**Target elastic constant C13: a search through crystals of space group I-4m2**

Task: find which of 11 crystals of space group I-4m2 had an elastic constant C13 of 85.8 GPa, within 4.0 GPa. The elastic constant C13 was calculated with MACE-MPA-0+D3(BJ) in MACE, one candidate at a time.

Known from previous calculations, the volume per atom of the candidates was as follows.

\begin{tabular}{lr}
\hline
candidate & volume per atom (Å³) \\
\hline
NbAlSi2O8 & 9.9 \\
ScNbSi2O8 & 10.7 \\
LaTaSiGeO8 & 12.3 \\
RbScH4 & 15.7 \\
ZrHfO4 & 14.4 \\
YNbSi2O8 & 11.3 \\
Ga3AsP2 & 21.1 \\
In5SbAs2P2 & 28.6 \\
Mg2Zn3O5 & 12.0 \\
ZnHg4Te5 & 33.9 \\
LaNbSi2O8 & 12.0 \\
\hline
\end{tabular}

Guide for the choice: in earlier results for crystals of space group I-4m2, those with a larger volume per atom mostly had a lower elastic constant C13. A first calculation on RbScH4 gave an elastic constant C13 of 6.4 GPa. The last result was below the target. Next was NbAlSi2O8, chosen for its smaller volume per atom of 9.9 Å³, and it gave 166.3 GPa. A straight line through the last two results put the target at a volume per atom of about 12.8 Å³. Of those left, LaTaSiGeO8 came nearest (12.3 Å³) and gave 138.0 GPa. The last two results, joined by a straight line, placed the target near a volume per atom of 16.7 Å³. The nearest candidate left, ZrHfO4 at 14.4 Å³, was run next and gave 122.4 GPa. The search ended without a match. The results so far and the rule guiding the search indicated that the wanted crystal should have a volume per atom between 14.4 Å³ and 15.7 Å³, but none of the untried candidates fell in that range. The closest result was that of ZrHfO4, at 122.4 GPa.